Target: a density of 3.793 g/cm³, within 0.300 g/cm³. Candidates: 12 crystals of three elements. Each is calculated with optB88-vdW in SIESTA 5.4.2, one at a time. For each candidate, the mean atomic mass is known in advance. The values are:

| candidate | structure | mean atomic mass (u) |
|---|---|---|
| GeSiC2 | P-6m2 | 31.2 |
| BaTaO3 | cubic perovskite | 73.3 |
| BaSrF4 | R-3m | 50.2 |
| Na4Br3Cl | Pm-3m | 45.9 |
| LaIr3Pb2 | P6/mmm | 188.3 |
| ScRhSe | half-Heusler | 75.6 |
| GaBP2 | P-4m2 | 35.6 |
| Mg14ZnSb | P-6m2 | 33.0 |
| YAgO2 | P6_3/mmc | 57.2 |
| K2BrCl | C2/m | 48.4 |
| SiSnP2 | I-42d | 52.2 |
| AlSbO4 | P6_3mc | 35.5 |

The choice is guided by earlier results for crystals of three elements. In these, the density is mostly higher where the mean atomic mass is higher.

1. We start with AlSbO4, which gives 2.375 g/cm³.
2. The result falls short of the target. We move to SiSnP2, with a higher mean atomic mass of 52.2 u, and get 3.821 g/cm³.

That is within the tolerance, so this crystal is the one sought. The search took two runs.